PBEsol calculations with VASP locate the biaxial strain in the (0001) plane giving AlNi2AuSb2 (R3m) a density of 9.49 g/cm³ (tolerance 0.01 g/cm³). The accessible settings are restricted to -3.6, -2.4, -1.2 and 0 %.

At 0 %, the result is 9.24 g/cm³. The result so far is too low. Given that stretching a crystal usually lowers its density, −1.2 % is run next and yields 9.32 g/cm³. From a straight line through the last two points, the target lies near −3.7 %. The run at −3.6 %, closest to it, yields 9.49 g/cm³. This satisfies the tolerance, and the search is complete after three runs.